**Which biaxial strain in the (0001) plane gives MoSe2 (R3m) the wanted volume per atom**

Calculations with LDA in CP2K determine at which biaxial strain in the (0001) plane the volume per atom of MoSe2 (R3m) reaches 19.05 Å³, to within 0.05 Å³. Only the settings -3, -2, -1 and 0 % can be computed.

The first run, at −1 %, gives 19.42 Å³.

The value so far is too high. Since stretching a crystal usually gives it more volume, the next run uses −2 %, which gives 19.18 Å³.

The linear estimate from the last two runs is about −2.5 %. The closest setting available is −3 %, which gives 18.95 Å³.

Between −3 % and −2 % the result crosses 19.05 Å³, yet neither setting falls within tolerance. The nearer of the two is −3 %, giving 18.95 Å³. Interpolating linearly between them gives about −2.6 % for the target.